**Search over share of W replaced by Zr for a target lattice parameter a in W3Mo (Cmmm)**

At which share of W replaced by Zr does W3Mo (Cmmm) reach a lattice parameter a of 3.204 Å, to within 0.002 Å? This is settled by MACE-MPA-0 calculations run in MACE. Available settings for the runs: 0, 4.17, 8.33 and 16.67 %, and no others.

The search starts at 4.17 %, which gives 3.181 Å. This falls short of the target, but a single result does not fix the direction, so the second calculation is placed at 16.67 %. It comes out at 3.204 Å. Close enough to 3.204 Å. Done after two runs.